### Search over biaxial strain in the (001) plane for a wanted band gap of TaNbO5 (P2_1/m)

This workflow looks for the biaxial strain in the (001) plane that brings the band gap of TaNbO5 (P2_1/m) to 4.15 eV, allowing a deviation of 0.01 eV, and answers the question with HSE06@PBE calculations in GPAW 26.7.0. The structures used here were relaxed beforehand with PBE, a separate method from the one used for the properties. The available settings are -0.8, 0, +0.8 and +1.6 %, and runs at any other setting are not possible.

Starting at 0 %, the workflow obtains 4.09 eV. Because the result is too low and one run cannot tell which way to go, −0.8 % is tried as a second setting, giving 4.03 eV. Following a straight line through the previous two runs, the target should lie near +0.80 %. The nearest setting that can be used is +0.8 %, and it yields 4.14 eV. The result is within the tolerance, so the workflow accepts it and stops the search.

All of these runs are collected in the following table, in the sequence in which they were carried out.

| strain (%) | band gap (eV) |
|---|---|
| 0 | 4.09 |
| −0.8 | 4.03 |
| 0.8 | 4.14 |